# Dependence of the band gap of Ta2Pb2O7 (Fd-3m) on pressure

The aim is to find the pressure at which the band gap of Ta2Pb2O7 (Fd-3m) reaches 2.47 eV, within 0.01 eV. This is determined by calculations with HSE06 in VASP 6.6.1. The structures used here had been relaxed previously with a separate method, PBE. The setting can take only the values 0, 3, 6 and 12 GPa, and no others are available for calculation.

The initial run is made at 0 GPa and gives 2.55 eV.

At the limit of the range the value obtained was higher than required. The search therefore moves inward to 3 GPa, for which the calculation gives 2.51 eV.

A straight line through the last two runs reaches the target at about 6.0 GPa. The nearest available setting, 6 GPa, gives 2.47 eV.

As this is within the tolerance of the target value, no further runs were made. The search required three runs.